The search ran over 16 crystals of space group Cm, looking for a formation energy of 0.783 eV/atom within 0.070 eV/atom. Candidates were calculated one after another with PBEsol in VASP. For every candidate the mean atomic mass was on hand from the start, listed in the table below.

| candidate | mean atomic mass (u) |
|---|---|
| Li2SnTe3 | 86 |
| Ge4Te2SeS | 82 |
| TiTaNb2Al8 | 53 |
| La4B2N3O2 | 59 |
| GaPN2O | 29 |
| Be6TeS5 | 28 |
| ZnGeO3 | 37 |
| BiSb3Te4Se2 | 124 |
| CrRh10W | 105 |
| TiSn3Te3SeS4 | 83 |
| Cd5HgTe6 | 127 |
| Ge2Pb3C | 130 |
| CoNiRu2 | 80 |
| Bi3SbTe3Se3 | 137 |
| Al2Ga2SbAs2P | 62 |
| Ge2Sb2Te3SeS | 98 |

Earlier results for crystals of space group Cm showed that those with a higher mean atomic mass mostly had a higher formation energy. We used that to guide the choice.

1. The first candidate was Li2SnTe3, and its formation energy came out as −0.471 eV/atom.
2. The value was too low. Next came Ge2Pb3C, a crystal with a higher mean atomic mass (130 u), and it gave 0.779 eV/atom.

That result met the target, and we were done after two runs.